Finding a crystal with a target mean nearest-neighbour distance among crystals of two elements

Among 14 crystals of two elements, we search for one with a mean nearest-neighbour distance of 3.01 Å, within 0.05 Å, calculating each candidate in turn with revPBE in SIESTA.

The search can draw on the mean atomic mass, known for all candidates and listed below.

```
candidate    structure  mean atomic mass (u)
HfC           P6_3/mmc                  95.3
CdAg           WC type                 110.1
Zn5Sb              R32                  74.8
BeSe          wurtzite                  44.0
LaPb3       Cu3Au type                 190.1
Sn3N4           P6_3/m                  58.9
BP         zinc blende                  20.9
YNi2       cubic Laves                  68.8
CdAu           WC type                 154.7
AgCl       zinc blende                  71.7
FeNi              R-3m                  57.3
Ge3N4           P6_3/m                  39.1
YHg          CsCl type                 144.7
AlCu         CsCl type                  45.3
```

The search draws on a trend in earlier results for crystals of two elements. Those with a higher mean atomic mass mostly show a larger mean nearest-neighbour distance. For Ge3N4, the first candidate, the calculation returns 1.88 Å. To raise the value, we try CdAu, with a mean atomic mass of 154.7 u, which is higher. It returns 2.97 Å. The result meets the target of 3.01 Å, so this crystal is the answer.